The lattice parameter c of Cu6SeS5 (P3m1) depends on the pressure. We look for the pressure at which it equals 16.62 Å, within 0.02 Å. All runs use PBE in VASP 6.6.1. Only the settings 0, 1.5, 3 and 4.5 GPa are available for the calculations.

We begin at 0 GPa. The result is 16.72 Å. Physics helps here: pressure usually shortens the lattice parameters. The current value is too high. So we move to 3 GPa. Its result is 16.50 Å.

The linear estimate is 1.4 GPa. Of the available settings, 1.5 GPa is nearest. It yields 16.61 Å. That is close enough to 16.62 Å. No further run is needed.

The table below lists all runs described above. They appear in the order in which they were made.

| pressure (GPa) | c (Å) |
|---|---|
| 0 | 16.72 |
| 3 | 16.50 |
| 1.5 | 16.61 |